# Matching a prescribed maximum zone-centre phonon frequency without LO shift within a set of crystals that contain magnesium

We seek, among 14 crystals that contain magnesium, a crystal whose maximum zone-centre phonon frequency without LO shift equals 943.1 cm⁻¹ to within 20.0 cm⁻¹. Each candidate is computed in turn with LDA in SIESTA.

The table below lists the mean nearest-neighbour distance of each candidate, known from earlier calculations.

| candidate | structure | mean nearest-neighbour distance (Å) |
|---|---|---|
| Mg2AsI | R3m | 2.60 |
| Ca2MgS3 | P-3m1 | 2.70 |
| Mg4HfSiO8 | F-43m | 1.86 |
| MgBe3O4 | Pm | 1.66 |
| MgCdSe2 | P3m1 | 2.58 |
| MgPd | CsCl type | 2.69 |
| MgScS2I | I-4m2 | 2.53 |
| Mg2Bi | I4/mmm | 3.19 |
| MgGa2Se4 | R-3m | 2.41 |
| MgO | rock salt | 2.09 |
| MgZnSe2 | P-6m2 | 2.51 |
| MgZnTeSe | Pmm2 | 2.55 |
| Mg3AsH3 | Pm-3m | 2.44 |
| Mg3As2 | P-3m1 | 2.65 |

Earlier results for crystals that contain magnesium indicate that those with a larger mean nearest-neighbour distance mostly have a lower maximum zone-centre phonon frequency without LO shift, which is used to guide the search.

First in line is MgCdSe2, with a maximum zone-centre phonon frequency without LO shift of 288.7 cm⁻¹. A smaller mean nearest-neighbour distance is needed, and MgBe3O4 (1.66 Å) is calculated next, returning 933.9 cm⁻¹. MgBe3O4 meets the target with 933.9 cm⁻¹, after two runs.